The biaxial strain in the (001) plane at which the volume per atom of Ni3PdSi2Ge2 (Pm) reaches 13.920 Å³, within 0.020 Å³, is sought by calculations with PBE in Quantum ESPRESSO 7.5. Calculations are available for -1, 0, +1 and +2 % only.

Starting at 0 %, a value of 13.691 Å³ is obtained. So far the value is too low. +2 % is tried next, since stretching a crystal usually gives it more volume. It gives 13.916 Å³. This result lies within the tolerance, so no further runs are made.